# Minimum direct gap of KBe2BO3F2 (R32) as a function of biaxial strain in the (0001) plane

At which biaxial strain in the (0001) plane does the minimum direct gap of KBe2BO3F2 (R32) reach 6.49 eV, within 0.01 eV? Calculations with r2SCAN in GPAW answer this question. The crystal structures were relaxed with PBE before these calculations. At present, runs can be set up at -2.25, -1.5, -0.75 and 0 % only.

With the first setting, 0 %, the value is 6.63 eV. A value that is too high, from a first run at an extreme setting, leaves settings on one side only. Next in line was −0.75 %, which gave 6.60 eV.

Right direction, not far enough. Going further, to −1.5 %, gives 6.55 eV. A straight line through the last two runs reaches the target at about −2.40 %. The nearest available setting is −2.25 %, which gives 6.49 eV. That is close enough to 6.49 eV, so the search stops after four runs.